Using PBEsol in VASP, we determined the strain along [0001] under uniaxial stress required for the density of SiGe3C (R3m) to equal 4.868 g/cm³ within 0.006 g/cm³. Runs are available at -3, -2, -1 and 0 % and at no other settings.

We began at 0 %, which yielded 4.823 g/cm³. The next setting, -1 %, was selected on physical grounds: the value so far was too low, and stretching a crystal usually lowers its density. This run gave 4.852 g/cm³. The last two results, joined by a straight line, point to about -1.6 %. A calculation at the nearest available setting, -2 %, gave 4.880 g/cm³. Although the target of 4.868 g/cm³ is bracketed by the results for -2 % and -1 %, two neighbouring settings, neither lies within the tolerance, so the search stops without a match. The closest result is 4.880 g/cm³, obtained with -2 %. Interpolating linearly, the target would be reached at roughly -1.6 %.